Which of 9 crystals that contain cadmium has a shear modulus of 10.21 GPa, to within 1.00 GPa? We calculate the shear modulus for one candidate at a time, using SevenNet-l3i5 in SevenNet.

From earlier calculations we have the formation energy for each candidate. These values are shown below.

```
candidate    structure  formation energy (eV/atom)
Cd4TeSeS2           Cm                     -0.5716
CdAu10Sn            C2                     -0.0674
Zn3CdS2O2         Amm2                     -0.9760
Mg4CdO5         I4/mmm                     -2.2859
MgZn3Cd2O6          Cm                     -1.4559
Zn2CdHg3Te6       P3m1                     -0.3002
Cs2CdF4         I4/mmm                     -2.5720
Mg2Cd2TeS3        Pmmm                     -0.7826
ZnCdSn2O6           R3                     -1.4621
```

Earlier results for crystals that contain cadmium show that formation energy and shear modulus mostly move in opposite directions, so that a higher formation energy tends to go with a smaller value of shear modulus. We use this to guide the choice among the candidates. The first candidate is Cd4TeSeS2, and its shear modulus comes out as 13.67 GPa. Since the result is too high, we choose Zn2CdHg3Te6, whose formation energy of -0.3002 eV/atom is higher. The calculation gives 12.71 GPa. This is too high, so we turn to a crystal with a higher formation energy: CdAu10Sn, whose formation energy is -0.0674 eV/atom. It gives 9.82 GPa. With this result the search ends, since the crystal matches the target of 10.21 GPa.